To answer at which share of Ti replaced by Zr the band gap of TiSiO4 (P2) reaches 4.517 eV within 0.030 eV, runs with PBEsol in Quantum ESPRESSO 7.5 are carried out. Only the settings 0, 33.3, 66.7 and 100 % were available for the runs.

With 66.7 % as the first setting, the result is 4.184 eV. The value is too low. Which way to move is not yet known from one run, so 33.3 % is tried next and gives 4.173 eV.

The last step went the wrong way, so the next run is at 100 %, on the other side. It gives 4.533 eV. This is within the tolerance, so the search ends here. By interpolation between the runs, the exact value of 4.517 eV corresponds to about 98.5 %.